To find a crystal among 12 crystals that contain tin with a transverse speed of sound of 2.21 km/s (within 0.07 km/s), I calculated candidates one at a time using PET-MAD-S 1.6 in UPET.

For all candidates, the mean atomic mass is known beforehand:

\begin{tabular}{lrr}
\hline
candidate & structure & mean atomic mass (u) \\
\hline
Be2SiSnSb2As2 & P1 & 70 \\
Si6Ge4SnPbC4 & Pm & 52 \\
SnPb3Te2Se2 & R3m & 144 \\
Mg4Cu3AuSn4 & P-43m & 80 \\
CuAg2Sn & P3m1 & 99 \\
CsRbSnF6 & P3m1 & 50 \\
Hf2Ge3SnN8 & Pm & 58 \\
MoSn3S8 & R-3m & 59 \\
Si4GeSn5 & R3m & 78 \\
Si5Ge5SnC & Pm & 53 \\
Ba3ZrSn2O9 & P-3m1 & 59 \\
ZnSnSbAs & P-4 & 95 \\
\hline
\end{tabular}

Going by earlier results for crystals that contain tin, those with a higher mean atomic mass mostly have a lower transverse speed of sound. This guides which one to try.

For SnPb3Te2Se2, the first candidate, the calculation gives 1.65 km/s.

Since the result is below the target, I picked CuAg2Sn, with a lower mean atomic mass of 99 u, and got 1.37 km/s.

That moved away from the target for CuAg2Sn, so the rule based on mean atomic mass clearly has limits. With the last result too low, Be2SiSnSb2As2 follows (mean atomic mass 70 u, which is lower), and it gives 2.88 km/s.

Based on a straight line through the previous two results, a mean atomic mass of about 83 u should do it. That makes Mg4Cu3AuSn4 (80 u) the best choice left, and it gives 2.47 km/s.

That is too high, so a crystal with a higher mean atomic mass comes next: ZnSnSbAs, whose mean atomic mass is 95 u. It gives 2.23 km/s.

With that, the search is over, since this crystal meets the target within tolerance.